### A target band gap among crystals that contain tantalum

Among 11 crystals that contain tantalum, a crystal with a band gap of 2.572 eV within 0.100 eV is sought. The band gap is calculated for one candidate at a time, with PBEsol in FLEUR MaX-R8.1. The geometries used here were obtained from an earlier relaxation with LDA. For every candidate, the mean atomic mass is available in advance, as listed here.

```
candidate       structure  mean atomic mass (u)
TaC           zinc blende                 96.48
YTaO4               P-4m2                 55.64
ScTaO4              I-4m2                 48.32
Zr2HfTaNb4W4         Pmm2                137.41
Ta2Nb2Bi3As            C2                156.20
LaTaO4              P-4m2                 63.98
Ta2O5                Cmmm                 63.13
ZrTaSiGe             Pmm2                 93.22
TaSbO5                 Pm                 54.67
ScTaO4              P-4m2                 48.32
TaCo3CuW              R3m                100.86
```

Earlier results for crystals that contain tantalum show that those with a higher mean atomic mass mostly have a smaller band gap. For crystals that contain tantalum, this is used to guide the choice.

Calculation of the first candidate, TaC, yields 0.000 eV.

As the last value lies below the target, ScTaO4 (P-4m2), with a lower mean atomic mass of 48.32 u, follows. It yields 2.550 eV.

The crystal sought is thereby found, and no further candidates are examined.